Problem: at which biaxial strain in the (001) plane does the volume per atom of AlAs (zinc blende) reach 21.511 Å³, within 0.030 Å³? Calculations with GFN1-xTB in tblite 0.8.0 answer this. The calculations are restricted to the settings -3, -2, -1 and 0 %.

The first run, at -2 %, gives 21.342 Å³. The last result is too low, and stretching a crystal usually gives it more volume. Accordingly, 0 % is tried next. It yields 21.707 Å³. From the last two runs, a straight line puts the target near -1.1 %. Taking the closest setting, -1 %, gives 21.532 Å³. The deviation from the target 21.511 Å³ is within the tolerance. The search ends here.